We sought the biaxial strain in the (0001) plane at which the volume per atom of Al2In3Sb3As2 (R3m) reaches 30.139 Å³ within 0.090 Å³, using PBE calculations in VASP 6.6.1. Calculations are available only at the following settings: -2, -1, 0, +1 and +2 %.

The search started at 0 % with a result of 31.088 Å³. It is known that stretching a crystal usually gives it more volume. As the value so far was too high, the search moved to -2 %, where the result was 30.194 Å³. The result is within the tolerance, so no further runs were required.